### The band gap as a search criterion across crystals of space group Cm

This search covers 12 crystals of space group Cm. We seek a band gap of 0.35 eV within 0.08 eV. Each candidate is calculated in turn with PBEsol in VASP 6.6.1. Earlier calculations give the formation energy of each candidate:

| candidate | formation energy (eV/atom) |
|---|---|
| In2B4P3N3 | −0.130 |
| GaIn5As5P | −0.196 |
| Ba3Al2SnO8 | −2.631 |
| Ga3InSb2AsP | −0.168 |
| YAl3N4 | −1.358 |
| Ag2HgSiTe2SeO | −0.354 |
| B2SbAs | 0.238 |
| MgZn5O6 | −1.695 |
| Nb3VN5 | −1.219 |
| GdGa3O6 | −2.281 |
| Ge3Sn2TeSe2S2 | −0.273 |
| SiGeSnC3 | 0.388 |

Among crystals of space group Cm, those with a higher formation energy mostly have a smaller band gap, according to earlier results. The search uses this trend. The first candidate is In2B4P3N3. Its band gap comes out at 0.00 eV. Since the value is too low, we try Ag2HgSiTe2SeO. Its formation energy of −0.354 eV/atom is lower. The result is 0.28 eV. It meets the target within the tolerance. The search ends after two runs.